Which of 12 films that contain zirconium gives a density of states near the Fermi level of 0.56 states/eV per atom? We accept results within 0.02 states/eV per atom. Calculations use PBE in VASP 6.6.1, one candidate at a time.

The table below shows the mean nearest-neighbour distance for each candidate. These values come from earlier calculations.

| candidate | crystal structure | film | mean nearest-neighbour distance (Å) |
|---|---|---|---|
| Zr2NiSi(001) | – | 8 Å, Si at the surface | 2.5922 |
| ZrTiSi4(110) | F222 | 4.3 Å | 2.4769 |
| ZrHfCo4Si4(010) | C2/m | 5.6 Å | 2.3346 |
| Zr4CuHg(101) | P4/mmm | 9.3 Å | 2.9318 |
| Zr2InNi2(100) | P4/mbm | 7.2 Å | 2.5842 |
| ZrCoP2(100) | P4/nmm | 5.4 Å | 2.3731 |
| Zr2Fe3Rh5(110) | – | 11 Å, Zr at the surface | 2.5994 |
| Zr2Al3Ag3(100) | – | 8 Å, Ag at the surface | 2.8117 |
| ZrNi(010) | Cmcm | 10.0 Å | 2.6390 |
| ZrHfN2(110) | P4/mmm | 11.4 Å | 2.2375 |
| ZrTi2N3(10-10) | P-3m1 | 8.0 Å | 2.0342 |
| Mg2Zr9Al(111) | – | 8 Å, Mg at the surface | 3.0023 |

Earlier results for films that contain zirconium show a trend. Those with a larger mean nearest-neighbour distance mostly have a higher density of states near the Fermi level. We use this to guide the choice. For ZrHfCo4Si4(010), the first candidate, we get 1.02 states/eV per atom. Above target. The next choice is ZrTi2N3(10-10), with a smaller mean nearest-neighbour distance of 2.0342 Å. Its result is 0.55 states/eV per atom. With 0.55 states/eV per atom, ZrTi2N3(10-10) is close enough to 0.56 states/eV per atom. We stop here after two runs.